Our goal is a mean nearest-neighbour distance of 2.655 Å for GaAuTe2 (P3m1), within 0.002 Å, and the setting we can change is the biaxial strain in the (0001) plane. We find it by running LDA calculations in VASP. To answer this, we work with a short list of settings: -2, -1, 0, +1 and +2 %. No other settings can be used for the runs.

The search starts at 0 %, where the result is 2.636 Å.

Let us use what we know from physics. The current value is too low, and stretching a crystal usually moves its atoms apart. That points us toward +2 %, and the calculation gives 2.656 Å.

This is within the tolerance, so we stop. In total the search needed two runs.